**Screening crystals of two elements for a set value of mean nearest-neighbour distance**

Which of 14 crystals of two elements has a mean nearest-neighbour distance of 2.592 Å, within 0.030 Å? We calculate the mean nearest-neighbour distance for one candidate at a time, with r2SCAN+D4 in the unnamed code.

Each candidate's mean atomic mass is known beforehand:

\begin{tabular}{lrr}
\hline
candidate & structure & mean atomic mass (u) \\
\hline
Ca3N2 & R-3c & 29.6 \\
SiS2 & C222\_1 & 30.7 \\
SrO & rock salt & 51.8 \\
CaH2 & Pnma & 14.0 \\
CdS & wurtzite & 72.2 \\
SiO2 & C222\_1 & 20.0 \\
ZnSe & P6\_3mc & 72.2 \\
Mg3N2 & R-3c & 20.2 \\
CdS & zinc blende & 72.2 \\
CdTe & R3m & 120.0 \\
Si3N4 & P31c & 20.0 \\
SiC & wurtzite & 20.0 \\
Ga2O3 & Cmcm & 37.5 \\
Ag2O3 & Fdd2 & 52.7 \\
\hline
\end{tabular}

For crystals of two elements, earlier results link a higher mean atomic mass mostly to a larger mean nearest-neighbour distance. The next candidate is chosen accordingly. Run 1, Ca3N2: 2.395 Å. This is too low, so next is a crystal with a higher mean atomic mass: SrO, with 51.8 u. It gives 2.574 Å. The target of 2.592 Å is met, and the search ends with this crystal.